# Target density of ZrBr3 (P6_3/mcm) reached through the biaxial strain in the (11-20) plane

Calculations with r2SCAN+D3(BJ) in VASP are used to find the biaxial strain in the (11-20) plane at which ZrBr3 (P6_3/mcm) has a density of 4.408 g/cm³, to within 0.008 g/cm³. No settings other than 0, +0.8, +1.6 and +2.4 % were considered in the runs.

The search is started at 0 %, which gives 4.463 g/cm³. The result is too high, and stretching a crystal usually lowers its density. The next setting is therefore +1.6 %, for which 4.354 g/cm³ is obtained. Linear estimation from the last two results gives about +0.81 %. At +0.8 %, the nearest setting available, 4.410 g/cm³ is obtained. The target is thus met within the tolerance after three runs.